**Finding a crystal with a chosen ionisation energy among films that contain scandium**

The question here is which of 10 films that contain scandium has an ionisation energy of 4.4 eV, within 0.1 eV. The ionisation energy is calculated one candidate at a time with LDA in CP2K. The crystal structures used here had been relaxed beforehand with PBEsol. For each candidate, the band gap is already known from previous calculations. The values are:

```
candidate          crystal structure    film  band gap (eV)
Y2ScAlO6(11-20)                P-6m2   5.3 Å            2.9
ScInN2(010)                     C2/m   6.5 Å            0.3
Sc2AlN3(001)                    Immm  18.3 Å            0.5
ScZnInO4(11-20)                  R3m   8.5 Å            1.8
YScAlN3(11-20)                  P3m1   4.8 Å            0.6
ScGaO3(100)                     C2/m  18.8 Å            3.4
Sc2Al3InN6(10-10)               P31m   9.8 Å            2.1
Sc2InN3(110)                  I4/mmm   4.5 Å            1.0
ScAl2InO6(10-10)               P-3m1  11.2 Å            1.8
ScAlIn2As4(11-20)               P3m1   8.4 Å            1.2
```

For films that contain scandium, previous results indicate that the ionisation energy is mostly higher where the band gap is larger. This trend is used to choose candidates.

Starting with ScGaO3(100), we obtain an ionisation energy of 6.8 eV.

This is too high, so a crystal with a smaller band gap is next: Sc2InN3(110), whose band gap is 1.0 eV. It gives 4.4 eV.

This crystal is the one sought, and the search ends with two runs in total.